### Search among crystals of two elements for a specified density

Among 9 crystals of two elements, a crystal with a density of 6.97 g/cm³ (tolerance 0.30 g/cm³) is sought. Candidates are calculated one after the other with LDA+SOC using VASP. Known values of the mean atomic mass are given for all candidates in the following table.

| candidate | structure | mean atomic mass (u) |
|---|---|---|
| CsCl | CsCl type | 84.2 |
| PtRh | rock salt | 149.0 |
| TlS | rock salt | 118.2 |
| HfGe | CsCl type | 125.6 |
| GaSb | Immm | 95.7 |
| BaPb | rock salt | 172.3 |
| PtSe2 | CdI2 type | 117.7 |
| NaI | rock salt | 74.9 |
| KBr | rock salt | 59.5 |

In earlier results for crystals of two elements, the mean atomic mass and the density mostly rise together: a higher mean atomic mass is accompanied by a higher density. The choice of candidates follows this trend.

For PtSe2, the first candidate, a density of 9.64 g/cm³ is calculated. As the value lies above the target, GaSb is selected, having a lower mean atomic mass of 95.7 u. It gives 7.15 g/cm³. This is the crystal that was sought, and the search ends after two runs.